**Finding the strain along [11-20] under uniaxial stress that gives Ti3Ga (P6_3/mmc) a chosen mean nearest-neighbour distance**

The question here is at which strain along [11-20] under uniaxial stress the mean nearest-neighbour distance of Ti3Ga (P6_3/mmc) comes to 2.7813 Å, to within 0.0009 Å. Calculations with r2SCAN in the unnamed plane-wave code are used to find it. The settings open to us are limited to -1.5, -0.75, 0, +0.75 and +1.5 %, so only these can be considered.

At 0 %, the first calculation yields 2.7781 Å. The result is too low. Physics helps with the next choice here: stretching a crystal usually moves its atoms apart. Following this, we move to +1.5 %, which gives 2.7843 Å. By a linear estimate through the last two runs, the target lies near +0.77 %. The run at +0.75 %, the nearest available setting, gives 2.7811 Å. This value is close enough to the target, so the search is finished.